The question taken up next concerns Si3Ge (P3m1): which biaxial strain in the (0001) plane gives it a strain normal to the plane of 0.81 %, to within 0.07 %? It is settled by calculations with PBE in GPAW. Calculations are available at -2.4, -1.2, +1.2 and +2.4 % and at no other settings.

The first run, at -1.2 %, gives 0.39 %.

It is known that a crystal that is stretched in a plane usually gets thinner across it. Given a value that is too low, the search turns to -2.4 %, where the result is 0.81 %. Thus -2.4 % is the setting sought, with a value of 0.81 %, found after two runs.